## Search among films that contain oxygen for a target band gap

Among 12 films that contain oxygen, we looked for a band gap of 2.29 eV to within 0.10 eV, calculating one candidate at a time with HSE06 in VASP. Values of mean nearest-neighbour distance for all candidates were available from earlier calculations:

```
candidate        crystal structure    film  mean nearest-neighbour distance (Å)
NbAlO4(010)               P2_12_12   9.9 Å                               1.8512
LiInSi2O6(001)                C2/c   7.6 Å                               1.6798
KTlO(010)                     C2/m   3.6 Å                               2.4436
La2O3(10-11)                 P-3m1  11.8 Å                               2.2810
Ta2ZnO6(100)              P4_2/mnm   4.7 Å                               1.8676
TaNO(100)                   P2_1/c   9.8 Å                               1.9764
ZrGeO4(101)                 I4_1/a  13.3 Å                               1.8160
CaAl2O4(010)                P2_1/m   5.7 Å                               1.9243
SrGeTeO6(11-20)               P312  10.2 Å                               1.9168
GaSiO3(10-10)                P-31m   8.1 Å                               1.7273
In2O3(0001)                   R-3c   7.3 Å                               2.0580
SiGeN2O(010)                    Cc  11.3 Å                               1.6768
```

Earlier results had shown that, for films that contain oxygen, the mean nearest-neighbour distance and band gap mostly move in opposite directions, a larger mean nearest-neighbour distance going with a smaller band gap. This informed the choice. The first candidate was NbAlO4(010), and its band gap came out as 3.97 eV. This was too high, so a crystal with a larger mean nearest-neighbour distance came next: La2O3(10-11), whose mean nearest-neighbour distance is 2.2810 Å. It gave 1.84 eV. This was too low, so a crystal with a smaller mean nearest-neighbour distance came next: In2O3(0001), whose mean nearest-neighbour distance is 2.0580 Å. It gave 3.02 eV. The search ended without a match. Based on the results so far and the rule that guided the search, the wanted crystal should have had a mean nearest-neighbour distance between 2.0580 Å and 2.2810 Å, but none of the untried candidates fell in that range. The closest result was that of La2O3(10-11), at 1.84 eV.